Matching a target Young's modulus across crystals of space group C2/m

This page follows a search among 15 crystals of space group C2/m for a Young's modulus of 54.4 GPa, within 10.0 GPa. Each candidate gets its own PET-OMat-S calculation in UPET 0.3.1.

Previous calculations supply the mean nearest-neighbour distance for all candidates. We list them here.

| candidate | mean nearest-neighbour distance (Å) |
|---|---|
| TiTaV2C4 | 2.1015 |
| Co3PtSi8 | 2.3262 |
| Co5Pd3 | 2.5455 |
| YInN2 | 2.3711 |
| RuOs3P8 | 2.2954 |
| TaW2Mo | 2.7658 |
| ZrHfCo4Si4 | 2.3650 |
| Pb3Se2S | 3.0501 |
| Co6Ru | 2.4776 |
| Hf3VO8 | 2.0218 |
| AlGaNi4Re2 | 2.5642 |
| CaHfNi4Si4 | 2.4004 |
| CoNi6 | 2.4698 |
| Ti5C2N3 | 2.1246 |
| Ta5WC6 | 2.2243 |

Earlier results for crystals of space group C2/m suggest a rule of thumb. If the mean nearest-neighbour distance is larger, the Young's modulus is mostly lower, and this steers the search.

We begin with CoNi6 and obtain a Young's modulus of 249.8 GPa.

Since the value is too high, we try Pb3Se2S, which has a larger mean nearest-neighbour distance (3.0501 Å). It gives 61.2 GPa.

That makes this crystal the one we want, and we stop here.